For SrSe (rock salt), we search for the pressure that yields a lattice parameter a of 5.981 Å within 0.010 Å, running PBEsol calculations in Quantum ESPRESSO. Runs are available at 0, 2, 4 and 6 GPa and at no other settings.

A first run at 2 GPa returns 6.113 Å.
The search now has a value that is too high. Because pressure usually shortens the lattice parameters, it turns to 6 GPa, and this run produces 5.982 Å.
This is within the tolerance of the target value, so the search ends.